Search among crystals that contain iron for a crystal with a specified volume per atom

We searched 12 crystals that contain iron for a crystal whose volume per atom equals 12.166 Å³ to within 0.200 Å³, calculating one candidate at a time with MACE-MPA-0 in MACE.

The mean atomic mass was already known for every candidate and is listed below.

```
candidate,mean atomic mass (u)
FeCo6Pt (P4/mmm),76
MnFePt6 (I4/mmm),160
Al2FeRuO6 (C2/m),31
CrFe3NiPt (Pm),79
ErFeNiSi2 (I-4m2),68
FeCoIr6 (P4/mmm),159
Al2FeRuO6 (R3),31
FeNi2PO6 (R3),30
FeCoB2 (Pmc2_1),34
MnFeCo2Ni2Pt2 (P4/mmm),92
FeCuC2O6 (R-3),24
Fe3Co2Ni (P2/m),57
```

Earlier results for crystals that contain iron showed that those with a higher mean atomic mass mostly had a larger volume per atom. This guided the choice of candidates.

The first candidate was FeCoB2, for which the volume per atom came out as 7.735 Å³. As the last result was too low, the search moved to a higher mean atomic mass and took MnFePt6 (160 u), giving 15.086 Å³. Since the value exceeded the target, the next candidate had a lower mean atomic mass. This was MnFeCo2Ni2Pt2 (92 u), which gave 12.775 Å³. A straight line through the last two results placed the target at a mean atomic mass of about 74 u. Of the remaining candidates, FeCo6Pt came closest (76 u) and gave 11.771 Å³. Fitting a straight line to the last two points gave a mean atomic mass of roughly 82 u for the target. The candidate nearest to this, CrFe3NiPt (79 u), gave 12.463 Å³. The search ended without a match. From the results obtained and the rule that guided the search, the mean atomic mass of the wanted crystal was expected to lie between 76 u and 79 u, but none of the untried candidates fell in that range. The closest result was that of CrFe3NiPt, at 12.463 Å³.